**How to find the pressure that gives ScN (rock salt) a wanted lattice parameter a**

Our question is simple to state: what pressure brings the lattice parameter a of ScN (rock salt) to 4.4833 Å, to within 0.0020 Å? Calculations with r2SCAN in the unnamed plane-wave code will tell us. Runs are available at 0, 2, 4 and 6 GPa and at no other settings.

Starting at 0 GPa, the calculation returns 4.4981 Å.
Our current value is too high. Because pressure usually shortens the lattice parameters, the next run uses 4 GPa, and the result is 4.4710 Å.
Drawing a straight line through the last two results, we expect the target near 2.2 GPa. We run at 2 GPa, the closest setting we can use, and get 4.4843 Å.
That result is close enough to 4.4833 Å, and we can stop.

Below is the full list of runs from the steps above, kept in the order in which they were made.

| pressure (GPa) | a (Å) |
|---|---|
| 0 | 4.4981 |
| 4 | 4.4710 |
| 2 | 4.4843 |